## Screening crystals with the Heusler structure for a target lattice parameter a

This search goes through 12 crystals with the Heusler structure, one at a time, until one shows a lattice parameter a of 5.63 Å within 0.05 Å. Method: CHGNet 0.3.0 in the chgnet package.

The mean atomic mass is already known for every candidate and is listed below.

\begin{tabular}{lr}
\hline
candidate & mean atomic mass (u) \\
\hline
FeCo2Si & 50 \\
MnGaPt2 & 129 \\
LiGa2Pd & 63 \\
ScInAg2 & 94 \\
LiGa2Rh & 62 \\
MnNi2Sn & 73 \\
VMn2Si & 47 \\
LiGa2Pt & 85 \\
MnRh2Ge & 83 \\
RbTl2Bi & 176 \\
LiGa2Ni & 51 \\
LuInAu2 & 171 \\
\hline
\end{tabular}

Earlier results for crystals with the Heusler structure show that those with a higher mean atomic mass mostly have a larger lattice parameter a. This guides the choice.

1. A first calculation for LiGa2Pd gives 6.21 Å.
2. The value lies above the target. A lower mean atomic mass is called for, and VMn2Si, at 47 u, gives 5.67 Å.

This is the crystal sought, and the search ends.